Calculations with PBEsol in VASP were run to find the pressure that brought the minimum direct gap of ZnGa6SiN8 (Pm) to 1.826 eV within 0.020 eV. The calculations could be set up at 0, 3, 6, 9 and 12 GPa and at no other settings.

A first calculation at 0 GPa returned 1.638 eV. Since the first run was already at the limit of the range and gave too low a value, the remaining settings all lay in one direction. 3 GPa was selected next. Result: 1.729 eV. The last two runs, joined by a straight line, indicated about 6.2 GPa. At 6 GPa, the closest available, the result was 1.815 eV. At 6 GPa, the value of 1.815 eV was within tolerance, and the search ended after three runs.